Using VASP at the PBEsol level, we searched for the biaxial strain in the (001) plane giving Ti2N (rutile) a product of resistivity and mean free path of 12.906 ×10⁻¹⁶ Ω m², within 0.060 ×10⁻¹⁶ Ω m². Only 0, +1.2, +2.4 and +3.6 % can be used as settings for the runs.

The run at 0 % comes out at 12.545 ×10⁻¹⁶ Ω m². Starting from an extreme setting gave a value below the target. That leaves only the settings on one side, and +1.2 % comes next, at 12.946 ×10⁻¹⁶ Ω m². With 12.946 ×10⁻¹⁶ Ω m² at +1.2 %, the target of 12.906 ×10⁻¹⁶ Ω m² is met after two runs.